The aim is to find, among 11 crystals that contain lutetium, one with a band gap of 2.807 eV (tolerance 0.200 eV). Each candidate is calculated in turn with r2SCAN in GPAW. Structures were relaxed beforehand with PBE. Each candidate with its known mean atomic mass:

| candidate | mean atomic mass (u) |
|---|---|
| CsLuS2 (R-3m) | 93.0 |
| SrLuAl4Ge4 (P2/m) | 66.1 |
| LuGaO3 (R32) | 58.5 |
| LuInAu2 (Heusler) | 170.9 |
| La2LuAlO6 (R3) | 57.6 |
| RbLuS2 (R-3m) | 81.1 |
| LuScF6 (P-3m1) | 41.7 |
| KLuS2 (R-3m) | 69.5 |
| NaLuO2 (I4_1/amd) | 57.5 |
| LuScO3 (R32) | 53.6 |
| LuScBi2O6 (P3m1) | 73.4 |

Following earlier results for crystals that contain lutetium, in which a higher mean atomic mass mostly came with a smaller band gap, the choice is made accordingly.

The first candidate is NaLuO2, with a band gap of 4.537 eV.

Since the value is too high, we pick CsLuS2 with its higher mean atomic mass (93.0 u) and obtain 2.494 eV.

From a straight line through the last two points, the mean atomic mass should be near 87.6 u. We choose RbLuS2, with 81.1 u, and obtain 2.733 eV.

The result is within tolerance, so this is the crystal sought, and the search ends after three runs.